The aim is to identify, among 11 crystals with the rock-salt structure, a crystal whose volume per atom is 30.95 Å³ within 0.80 Å³. Calculations with WC in ABINIT 10.8.3 are performed on one candidate at a time.

Each candidate's mean atomic mass has been determined previously and is shown below.

\begin{tabular}{lr}
\hline
candidate & mean atomic mass (u) \\
\hline
TiN & 31 \\
SnSe & 99 \\
SnS & 75 \\
InCl & 75 \\
NbC & 52 \\
ScN & 29 \\
TiC & 30 \\
TaP & 106 \\
CdO & 64 \\
TlCl & 120 \\
KF & 29 \\
\hline
\end{tabular}

Among crystals with the rock-salt structure, previous calculations indicate that a higher mean atomic mass generally accompanies a larger volume per atom. The search is directed accordingly.

1. For SnSe, the first candidate, the volume per atom is found to be 26.38 Å³.
2. This result is too low, so a crystal with a higher mean atomic mass is taken next: TlCl, whose mean atomic mass is 120 u. It gives 31.70 Å³.

Accordingly, this is the crystal sought, and no further candidates need to be examined.